**Picking a crystal with a set longitudinal speed of sound from crystals of space group P4/mbm**

Which of these 16 crystals of space group P4/mbm has a longitudinal speed of sound of 6.99 km/s, give or take 0.20 km/s? One candidate at a time, PBEsol calculations in the unnamed plane-wave code answer that.

Here is the volume per atom for each candidate, taken from earlier calculations:

| candidate | volume per atom (Å³) |
|---|---|
| Ti2PtSi2 | 14.48 |
| TiTa2Si2 | 15.16 |
| Zr2TaSi2 | 17.22 |
| Ti2RuSi2 | 14.28 |
| Ti2MoGe2 | 15.24 |
| BaSe3 | 25.89 |
| Th3Al2 | 26.38 |
| La2Ni2Sn | 21.50 |
| YB2C2 | 9.97 |
| Ti2PdSi2 | 14.48 |
| Th3Pb2 | 30.48 |
| Zr2TiSi2 | 17.25 |
| Zr2NbSi2 | 17.33 |
| TiNb2Si2 | 15.28 |
| Zr2WSi2 | 16.68 |
| Cr3B2 | 8.70 |

The choice is guided by a trend seen in earlier results for crystals of space group P4/mbm: a larger volume per atom mostly goes with a lower longitudinal speed of sound. For TiNb2Si2, the first candidate, the calculation gives 7.66 km/s. With the last result too high, Zr2NbSi2 follows (volume per atom 17.33 Å³, which is larger), and it gives 6.99 km/s. Close enough: this is the crystal that was wanted.